Using r2SCAN in the unnamed code, the change in volume per atom is calculated candidate by candidate until one of the 14 point defects in crystals that contain arsenic comes within 0.1 % of 1.6 %. The table below lists the distance to the site's neighbours of each candidate, taken from earlier calculations.

```
candidate    crystal structure                      defect  mean distance to neighbours (Å)
AlGa4InAs6                  Cm  Sn-doped, cell of 36 atoms                            2.609
Al2In3As5                  R3m  Hg-doped, cell of 40 atoms                            2.611
Al6Sb3As2P                P3m1  Si-doped, cell of 48 atoms                            2.424
AlGa2SbAs2                P3m1  Cd-doped, cell of 24 atoms                            2.640
Cd2Sn2AsP3                  C2                    16.7% Se                            2.740
Al6Sb3AsP2                Pmm2  Ru-doped, cell of 48 atoms                            2.554
Ge3As4                    P31c   C-doped, cell of 28 atoms                            1.945
Ga3In4AsP6                  Cm  Sn-doped, cell of 28 atoms                            2.676
Ga4In2Sb5As                 Pm                      10% Sn                            2.718
CuAsS                     Pnma  Pb-doped, cell of 48 atoms                            2.704
ZnIn2SnAs4               I-42m  Ga-doped, cell of 32 atoms                            2.486
Ga4In2As3P3                 P1  Si-doped, cell of 36 atoms                            2.369
Al5GaAs6                  Pmm2  Se-doped, cell of 48 atoms                            2.562
Ga7Sb6As                   R3m  Sn-doped, cell of 42 atoms                            2.612
```

For point defects in crystals that contain arsenic, earlier results suggest that the change in volume per atom is mostly larger where the distance to the site's neighbours is larger. Candidates are chosen with this in mind.

1. First in line is Si-doped Ga4In2As3P3, with a change in volume per atom of -0.9 %.
2. Since the value is below the target, a candidate with a larger distance to the site's neighbours is chosen: Sn-doped Ga3In4AsP6, at 2.676 Å. Its result is 2.5 %.
3. Following a straight line through the previous two results, a distance to the site's neighbours of about 2.595 Å should hit the target. The candidate nearest to that is Sn-doped AlGa4InAs6 (2.609 Å), giving 1.5 %.

That is within the tolerance: the crystal sought is Sn-doped AlGa4InAs6, with 1.5 %, found after three runs.